Determination of the pressure at which Te (Pm-3m) attains a specified lattice parameter a

For Te (Pm-3m), runs with LDA in GPAW 26.7.0 were used to locate the pressure that gives a lattice parameter a of 3.066 Å ± 0.004 Å. The search is restricted to the computed settings, namely 0, 1.5, 3 and 4.5 GPa.

A first calculation at 0 GPa gives 3.121 Å. As pressure usually shortens the lattice parameters, and the value obtained so far was too high, the search continued with 1.5 GPa. The result was 3.098 Å. A linear estimate from the last two results places the target near 3.6 GPa. The closest setting, 3 GPa, gives 3.077 Å. The last step moved in the right direction but not far enough. The next run, at 4.5 GPa, gives 3.058 Å. No setting meets the tolerance. The target of 3.066 Å lies between the results for the neighbouring settings 3 GPa and 4.5 GPa, but neither is close enough. The closer of the two is 4.5 GPa, with 3.058 Å. A straight line between the two results reaches the target at about 3.9 GPa.